The question for BiSb3Te3Se3 (Cm) is at which share of Se replaced by S its volume per atom reaches 27.8 Å³, within 0.1 Å³. We are answering it with PBE+D3(BJ) calculations in VASP. Only 0, 16.7, 66.7, 83.3 and 100 % are open to us as settings for the runs.

We started at 16.7 % and got 29.1 Å³. Too high so far. To see which way the value moves, we ran a second point at 66.7 % and got 28.3 Å³. Drawing a straight line through the last two results puts the target near 98 %. We ran the closest available setting, 100 %, and got 27.8 Å³. We are now within the tolerance of the target, so no further runs are needed. In total the search took three runs.